Using optB86b-vdW in VASP, the formation energy was computed candidate by candidate to find, among 10 crystals that contain sulfur, one at -0.764 eV/atom within 0.010 eV/atom. The volume per atom of each candidate, known from earlier calculations, is listed below.

| candidate | structure | volume per atom (Å³) |
|---|---|---|
| MgS | wurtzite | 22.688 |
| Ga4Te2SeS | P3m1 | 26.714 |
| Zn5Se3S2 | I-4m2 | 21.697 |
| AlGa2Ag3S6 | P31m | 18.661 |
| MgZn3TeSe2S | Pm | 24.468 |
| Al4TeSeS2 | P3m1 | 24.803 |
| Hg5Se3S2 | I-4m2 | 28.454 |
| Cd5Se3S2 | I-4m2 | 27.570 |
| TiSnSe3S | Cm | 23.834 |
| TaVS5 | P2_1/m | 26.041 |

Previous results on crystals that contain sulfur showed the volume per atom and the formation energy mostly rising together, those with a larger volume per atom having a higher formation energy. This guided the search.

The calculation for Al4TeSeS2, the first candidate, yielded -0.728 eV/atom. As the result was too high, MgZn3TeSe2S followed, with a smaller volume per atom of 24.468 Å³. It gave -0.743 eV/atom. To lower the result, we selected TiSnSe3S, whose volume per atom of 23.834 Å³ was smaller, and obtained -0.762 eV/atom. The search among crystals ended here, as this candidate matched the target within the tolerance.